### Search over pressure for a target mean nearest-neighbour distance in ZrHfO4 (P4/mmm)

At which pressure does the mean nearest-neighbour distance of ZrHfO4 (P4/mmm) come to 2.1930 Å, within 0.0010 Å? This is determined by calculations with PBE in VASP 6.6.1. The search is confined to 0, 2, 4 and 8 GPa, since runs are possible at these settings only.

Starting at 8 GPa, the result is 2.1799 Å. Status: the value is too low. It is known that pressure usually brings the atoms closer together. Setting 4 GPa lies on the side this indicates, and its result is 2.1907 Å.

The value moved toward the target without reaching it. A run further on, at 2 GPa, yields 2.1963 Å. The search stops here without a result inside the tolerance. The target, 2.1930 Å, falls between the values from the neighbouring settings 2 GPa and 4 GPa. Setting 4 GPa gives the closest value, 2.1907 Å. By linear interpolation, the target would be reached at about 3.2 GPa.